Search among crystals of four elements for a chosen elastic constant C12

This section describes a search among 10 crystals of four elements for an elastic constant C12 of 86.74 GPa, within a tolerance of 5.00 GPa. Each candidate was calculated in turn with MACE-MPA-0 as implemented in MACE 0.3.16. Earlier calculations give the mean nearest-neighbour distance of every candidate. These values are collected in the table below.

```
candidate   structure  mean nearest-neighbour distance (Å)
ZrHfTaO6         P3m1                                2.172
PaBa2SmO6       Fm-3m                                2.391
Ba2LuTaO6      P4/mmm                                2.220
K2TaVO6         Fm-3m                                2.107
ZrHfSiB        P4/mmm                                2.562
LuAl2BO6          R32                                1.697
Mg2ScAl3O8       R-3m                                1.959
SrTaRu2Si2       P4mm                                2.586
AlGa5As5P        P3m1                                2.458
Ca2AlRuO6       Fm-3m                                2.052
```

In earlier results for crystals of four elements, the mean nearest-neighbour distance and the elastic constant C12 mostly move in opposite directions, so that a larger mean nearest-neighbour distance goes with a lower elastic constant C12. We use this to pick candidates.

1. For the first candidate, Mg2ScAl3O8, the calculation yields an elastic constant C12 of 115.06 GPa.
2. This is too high, so the next candidate should have a larger mean nearest-neighbour distance. We chose K2TaVO6, with a mean nearest-neighbour distance of 2.107 Å, which gives 86.46 GPa.

This crystal satisfies the target of 86.74 GPa, which ends the search.